**Identifying crystals that contain magnesium with a target elastic constant C11**

Which of 14 crystals that contain magnesium has an elastic constant C11 of 59.96 GPa, within 8.00 GPa? To answer this, the elastic constant C11 is calculated candidate by candidate at the SevenNet-l3i5 level using SevenNet.

Previously computed values of the mean nearest-neighbour distance are collected for all candidates in the following table.

| candidate | mean nearest-neighbour distance (Å) |
|---|---|
| MgZnGeSnO6 (R3) | 1.9711 |
| Mg4Cd3O7 (R-3m) | 2.2260 |
| MgHg2S3 (P3m1) | 2.5341 |
| MgSnN2 (P3m1) | 2.0716 |
| Mg4N (Pm-3m) | 2.3608 |
| MgZn2SnO4 (P3m1) | 2.0320 |
| MgPtO2 (R-3m) | 1.9496 |
| MgHgO2 (P3m1) | 2.0702 |
| KMgF3 (cubic perovskite) | 2.1940 |
| Mg3Ag2P2Se (P4/mmm) | 2.6949 |
| Mg5Te4S (R3m) | 2.7069 |
| Mg2TiGeO6 (R3) | 1.9188 |
| Mg3Al2O6 (R3m) | 1.9364 |
| Mg6Se5S (R3) | 2.5434 |

For crystals that contain magnesium, earlier data suggest that the elastic constant C11 is mostly lower where the mean nearest-neighbour distance is larger, which is used to direct the search.

For the first candidate, MgZn2SnO4, the calculated elastic constant C11 is 134.23 GPa. As this exceeds the target, a crystal with a larger mean nearest-neighbour distance is chosen next: Mg4N, with 2.3608 Å, which gives 113.71 GPa. The result is above the target, so Mg6Se5S, with a larger mean nearest-neighbour distance of 2.5434 Å, is calculated next and gives 71.83 GPa. With the value too high, a larger mean nearest-neighbour distance is sought, and Mg3Ag2P2Se (2.6949 Å) is selected. It returns 115.55 GPa. The calculation for Mg3Ag2P2Se runs against the rule of thumb, moving away from the target, so the mean nearest-neighbour distance cannot be the only guide. We continue with the remaining candidates. Since the result lies above the target, the next candidate should have a larger mean nearest-neighbour distance. The choice is Mg5Te4S (2.7069 Å), giving 56.59 GPa. This crystal therefore meets the criterion of 59.96 GPa, and the search concludes after five runs.